We determine the pressure at which the electronic permittivity of PbF4 (I4/mmm) reaches 3.14, within 0.01, using PBE+D3(BJ) calculations in VASP. Calculations are available only at 0, 2, 4 and 8 GPa.

Starting at 0 GPa, we obtain 3.02. Because the first run, at the end of the range, produced a value below the target, the search continued on the only side left. The run at 2 GPa gave 3.14. With this, the search for 3.14 is complete after two runs.